The question for MgZnO2 (R-3m) is at which biaxial strain in the (0001) plane its strain normal to the plane reaches −0.6 %, within 0.1 %. We are answering it with PET-OMat-S calculations in UPET. The available settings are -2, -1, +1 and +2 %, and nothing in between can be run.

We started at +2 % and got −1.1 %. Our current value is too low, and a crystal that is stretched in a plane usually gets thinner across it. That tells us which side to search, so the next setting was +1 %, giving −0.6 %. That result falls inside the tolerance, which completes the search.